### Solution: choosing one of the crystals of space group C2/m by its transverse speed of sound

Problem: which of 13 crystals of space group C2/m has a transverse speed of sound of 2.3 km/s, within 0.1 km/s? I calculate the transverse speed of sound with PET-OMAD-S in UPET, one candidate at a time. From earlier calculations, the candidates have the following mean nearest-neighbour distances.

| candidate | mean nearest-neighbour distance (Å) |
|---|---|
| SiGe2 | 2.3825 |
| Sc4GaInN6 | 2.1834 |
| Ca2Mg4Te3S3 | 2.7123 |
| NbMoSi4 | 2.6253 |
| NaLi2Rh3O6 | 2.0755 |
| AlGaSbAs | 2.7128 |
| NbVC2 | 2.1057 |
| ZrTi2Mo2N5 | 2.0747 |
| Zr2HfTi3N6 | 2.1825 |
| Ba3Ge2Pb7 | 3.1742 |
| HfTiMo2C4 | 2.1402 |
| Ti4V3N7 | 2.0429 |
| ZrHf5N6 | 2.2333 |

Among crystals of space group C2/m, a larger mean nearest-neighbour distance has mostly gone with a lower transverse speed of sound in earlier results, and this guides my choice.

1. For HfTiMo2C4, my first candidate, I obtain 4.4 km/s.
2. To bring the value down I need a larger mean nearest-neighbour distance, so I calculate AlGaSbAs (2.7128 Å) and find 2.3 km/s.

That matches the target of 2.3 km/s within the tolerance, so I stop here.